**Data on Sb2TeSe2 (single layer): biaxial strain in its plane and the resulting band gap**

The question is which biaxial strain in its plane gives Sb2TeSe2 (single layer) a band gap of 0.416 eV, within 0.020 eV. It is answered by calculations with PBE, carried out in GPAW. Calculations are available only at the following settings: 0, +1.5, +3 and +4.5 %.

The first setting tried is 0 %, and the value there is 0.682 eV.

With the first value too high at an end of the available range, all remaining settings lie on one side of it. Next comes +3 %, at which the result is 0.425 eV. That is close enough to 0.416 eV, and no further runs are made. In total two runs were needed.